Which of 12 crystals that contain silver had a maximum zone-centre phonon frequency without LO shift of 272.8 cm⁻¹, within 20.0 cm⁻¹? We calculated one candidate after another with PET-OMAD-S in UPET.

Below is the mean atomic mass of each candidate, which was known before the search.

| candidate | structure | mean atomic mass (u) |
|---|---|---|
| BaHfAg2Sb4 | P4mm | 127 |
| ZrZnAg2 | Heusler | 93 |
| AgBS2 | R3m | 46 |
| In2CoAg3O6 | C2/m | 59 |
| Mg3Ag13 | P4mm | 92 |
| AlAgTe2 | I-42d | 98 |
| GaAg6Sb | Pmm2 | 105 |
| ScAg2 | I4/mmm | 87 |
| Ag5Sn | R32 | 110 |
| MgAg2SnSe4 | I-42m | 84 |
| Cu2Ag2TeSe | P4mm | 92 |
| Ag3AuPb3Sb | Pmm2 | 158 |

We relied on a trend seen earlier for crystals that contain silver, where those with a higher mean atomic mass mostly had a lower maximum zone-centre phonon frequency without LO shift. The search began with Cu2Ag2TeSe, at 160.9 cm⁻¹. The value fell short of the target, so we moved to a lower mean atomic mass and took MgAg2SnSe4 (84 u), which gave 274.6 cm⁻¹. This was the crystal being looked for, and the search ended there.